The task is to find, among 11 crystals that contain tellurium, one with a density of 5.94 g/cm³ within 0.09 g/cm³. The density is calculated with OFR2 in VASP, candidate by candidate.

The candidates and their known mean atomic masses are listed below.

| candidate | structure | mean atomic mass (u) |
|---|---|---|
| BeCu2GeTe2Se2 | C2 | 77.7 |
| Sr2CaTe3 | P-3m1 | 99.7 |
| CuAgHgSnTe4 | C2 | 125.1 |
| MgZnTe2 | P-31m | 86.2 |
| Lu4GeSnTe2 | I-4 | 143.3 |
| Cd4TeSe3 | P-43m | 101.8 |
| CdAu2SiTe4 | I-42m | 130.6 |
| Lu2GeTe | I-42d | 137.5 |
| MgZn5Te6 | P-31m | 93.1 |
| BiTe | P6_3/mmc | 168.3 |
| MgCdTeS | Cm | 74.1 |

Earlier results for crystals that contain tellurium show that those with a higher mean atomic mass mostly have a higher density. This guides the choice. The first calculation, for MgZn5Te6, gives 6.58 g/cm³. Too high. We move to a lower mean atomic mass and take MgCdTeS (74.1 u), which gives 4.41 g/cm³. Linear estimate from the last two results: mean atomic mass about 87.5 u. Nearest remaining: MgZnTe2, with 86.2 u, giving 5.89 g/cm³. The calculation for MgZnTe2 gives 5.89 g/cm³, meeting the target. The search ends after three runs.